# InAlN2 (R3m): reaching a target bulk modulus by varying the biaxial strain in the (0001) plane

For InAlN2 (R3m), we look for the biaxial strain in the (0001) plane that brings the bulk modulus to 175.6 GPa, allowing a tolerance of 3.0 GPa. Each run is a PBEsol calculation in Quantum ESPRESSO 7.5. Calculations can be run only at the settings -3, -1.5, 0, +1.5 and +3 %.

A first run at -3 % gives a value of 191.0 GPa.

Too high at the first, end-of-range setting. That leaves settings on one side only. The next, -1.5 %, gives 176.0 GPa. This value is close enough to the target, so the search is finished.